## A target density among crystals that contain nitrogen

The question was which of 14 crystals that contain nitrogen reaches a density of 5.087 g/cm³ within 0.200 g/cm³, and we answered it by calculating one candidate at a time with PBE in Quantum ESPRESSO 7.5.

We already had the mean atomic mass of each candidate, listed here.

```
candidate  structure  mean atomic mass (u)
AlIn3N4       Pmc2_1                 53.43
YAlN2         P4/mmm                 35.98
Li6Br3N         C2/m                 29.54
Sr2N            R-3m                 63.08
Al2GaInN4         Pm                 36.82
MgIn2N2         R-3m                 56.39
ZrNb2V3N6       P3m1                 42.83
Mn6FeIrN2      Fm-3m                 60.57
Nb2VN3        Pmn2_1                 46.46
AlGa2N3         P3m1                 34.74
Sc2AlN3         Immm                 26.49
Ti4MoCN4         R3m                 35.55
ZrTiN2          R-3m                 41.78
Mn3AgN         Pm-3m                 57.34
```

The choice is guided by earlier results for crystals that contain nitrogen, in which a higher mean atomic mass mostly came with a higher density.

The first candidate is AlIn3N4, whose density comes out as 6.134 g/cm³. The result exceeds the target, so the next choice was Nb2VN3, with its lower mean atomic mass of 46.46 u. It gives 7.546 g/cm³. With Nb2VN3 the value moved the wrong way, so the mean atomic mass is not the only factor at work, and we carried on with the remaining candidates. Since the result is too high, we chose Li6Br3N, whose mean atomic mass is lower at 29.54 u, and obtained 2.582 g/cm³. Joining the last two results by a straight line suggests a mean atomic mass of roughly 38.08 u. The closest remaining candidate is Al2GaInN4, at 36.82 u, which yields 5.034 g/cm³. That is close enough to the target, 5.087 g/cm³, and the search ends with this crystal after four runs.